Here we search 16 crystals that contain aluminium for a shear modulus of 67.14 GPa, to within 3.00 GPa. Each candidate is calculated in turn with PET-OMat-S, using UPET 0.3.1.

Here is the volume per atom for each candidate, taken from earlier calculations.

| candidate | structure | volume per atom (Å³) |
|---|---|---|
| Al2In2BiP3 | Amm2 | 26.305 |
| ScAl2N3 | I-4m2 | 11.914 |
| TiAl2Co | R-3m | 14.507 |
| AlGaInAs3 | Pc | 25.514 |
| YSc2AlN4 | Pmmm | 11.653 |
| CrAl8W | C2/m | 15.051 |
| Ti2AlGa | Pmmm | 15.975 |
| Al2InBAs4 | P3m1 | 22.547 |
| Al2NiCu | P2/m | 12.982 |
| Al7Ag | P-6m2 | 16.598 |
| ScAlN2 | P-4m2 | 12.584 |
| Ti3Al3RhRu5 | P4mm | 14.133 |
| Al2InBi3 | P3m1 | 35.756 |
| InAlSb2 | P-4m2 | 33.205 |
| Al4CoCu3 | P3m1 | 13.605 |
| AlPd | CsCl type | 14.557 |

The choice is guided by a trend seen earlier for crystals that contain aluminium: those with a larger volume per atom tend to have a lower shear modulus.

1. Candidate one is InAlSb2, and it gives 22.35 GPa.
2. Since the value falls short, we turn to Al2InBAs4, with a smaller volume per atom of 22.547 Å³. The result is 33.48 GPa.
3. That is too low, so a crystal with a smaller volume per atom is next: Ti3Al3RhRu5, whose volume per atom is 14.133 Å³. It gives 100.57 GPa.
4. Joining the last two results with a straight line suggests a volume per atom near 18.326 Å³. Among those left, Al7Ag is nearest with 16.598 Å³. It comes out at 10.35 GPa.
5. By a straight line through the two latest points, the target corresponds to a volume per atom of about 15.046 Å³. We pick CrAl8W, at 15.051 Å³, and get 65.14 GPa.

This crystal fits the target, and the search ends here.